**Matching a wanted minimum direct gap within a set of films that contain phosphorus**

We now ask which of 11 films that contain phosphorus has a minimum direct gap of 0.48 eV, within 0.05 eV. The minimum direct gap is calculated with PBE in GPAW 26.7.0, one candidate at a time.

The table below summarizes the mean nearest-neighbour distance of each candidate, taken from earlier calculations.

```
candidate	crystal structure	film	mean nearest-neighbour distance (Å)
ZnP2O6(001)	C2/c	9.5 Å	1.59
CaCuP(11-20)	P6_3/mmc	4.0 Å	2.44
Li4CdP2(11-20)	R-3m	10.9 Å	2.45
AlInSbP(11-20)	P3m1	8.5 Å	2.51
BaCd2P2(11-20)	P-3m1	6.7 Å	2.73
AlP(10-10)	wurtzite	16.7 Å	2.36
In3SbAsP(010)	Cm	8.9 Å	2.63
BP(10-10)	wurtzite	16.6 Å	1.94
Li3PS4(100)	I-42m	11.2 Å	2.18
Al2AsP(11-20)	P3m1	15.7 Å	2.39
In5As2P3(100)	Imm2	6.4 Å	2.58
```

In earlier results for films that contain phosphorus, crystals whose mean nearest-neighbour distance is larger mostly have a minimum direct gap that is smaller. This gives us a reasonable order in which to try the candidates.

The calculation for Li4CdP2(11-20) comes first and gives 0.98 eV. This is too high, so we turn to a crystal with a larger mean nearest-neighbour distance: In3SbAsP(010), whose mean nearest-neighbour distance is 2.63 Å. It gives 0.91 eV. That lies above the target, so we look for a larger mean nearest-neighbour distance. The choice is BaCd2P2(11-20), whose mean nearest-neighbour distance is 2.73 Å, and the result is 0.51 eV. The result lies within the tolerance, which makes this the crystal sought. No further candidates need to be checked.